At which pressure does the lattice parameter c of Al2O3 (R-3c) reach 12.90 Å, within 0.01 Å? This is answered with PET-MAD-S 1.6 calculations in UPET 0.3.1. Calculations can be carried out only at the following settings: 0, 5, 10 and 15 GPa.

Starting at 0 GPa, the result is 12.99 Å. At this stage the value is too high. Given that pressure usually shortens the lattice parameters, 10 GPa is the setting to try next, and it gives 12.81 Å. From a linear estimate through the last two runs, the target lies near 5.0 GPa. The run at 5 GPa, the closest available, gives 12.90 Å. This meets the target of 12.90 Å within the tolerance, and no further runs are needed after three runs.

For reference, the complete set of runs is collected here in the order they were made.

| pressure (GPa) | c (Å) |
|---|---|
| 0 | 12.99 |
| 10 | 12.81 |
| 5 | 12.90 |